# Selecting from films that contain iodine a crystal of given electron affinity

This section follows a search among 11 films that contain iodine for an electron affinity of 2.0 eV, within 0.1 eV, in which the candidates are calculated one at a time with PBEsol in Quantum ESPRESSO 7.5.

The table below gives the band gap of every candidate, taken from earlier calculations.

| candidate | crystal structure | film | band gap (eV) |
|---|---|---|---|
| AgBiPI(11-20) | R3m | 8.1 Å | 0.72 |
| CaHgI2F2(11-20) | R-3m | 7.8 Å | 2.23 |
| PtI2(010) | P2_1/c | 8.5 Å | 0.61 |
| Cd2PI(11-20) | P3m1 | 6.5 Å | 1.54 |
| Sr2IN(11-20) | R-3m | 4.0 Å | 1.08 |
| Ag2IBr(11-20) | R3m | 6.7 Å | 1.90 |
| NaI(110) | rock salt | 11.3 Å | 3.17 |
| Na4H2ICl(11-20) | – | 7 Å, I at the surface | 3.28 |
| PbI2(001) | rutile | 4.7 Å | 2.54 |
| Sn2IF3(110) | Cmcm | 4.1 Å | 2.75 |
| Cs3RbI2Br2(10-10) | R-3m | 7.4 Å | 2.93 |

Earlier results for films that contain iodine show that those with a larger band gap mostly have a smaller electron affinity. This guides the choice among the candidates.

Taking CaHgI2F2(11-20) as the first candidate, we obtain an electron affinity of 4.0 eV.

Since the result exceeds the target, we turn to a larger band gap and take Na4H2ICl(11-20), with 3.28 eV, which gives 2.0 eV.

With this value inside the tolerance, the crystal in question has been found.